**Exercise: the pressure that gives CoPd (R-3m) a chosen magnetocrystalline anisotropy energy**

Exercise: at which pressure does the magnetocrystalline anisotropy energy of CoPd (R-3m) reach 0.1201 meV/atom, within 0.0010 meV/atom? Calculations with LDA in GPAW 26.7.0 answer this. Before these calculations, the crystal structures were relaxed with PBEsol. We may compute the crystal at 0, 3, 6, 9 and 12 GPa and at no other setting.

At 6 GPa, the first run gives 0.1265 meV/atom. The value is above the target, but one point gives no direction. A second run at 0 GPa gives 0.1400 meV/atom. The last two runs, joined by a straight line, meet the target at about 8.8 GPa. At 9 GPa, the nearest setting, the result is 0.1203 meV/atom. The result meets the target 0.1201 meV/atom within the tolerance, so no further run is needed.